Calculations with PBEsol in VASP determine the strain along [001] under uniaxial stress at which the volume per atom of GaInN2 (Cm) comes to 13.378 Å³, within 0.005 Å³. Runs are available only at -1, -0.5, 0, +0.5 and +1 %.

At +0.5 %, the first result is 13.355 Å³. It is known that stretching a crystal usually gives it more volume. The value so far being too low, +1 % was chosen next and gave 13.379 Å³. The value is close enough to the target, so no further run is needed. The search took two runs.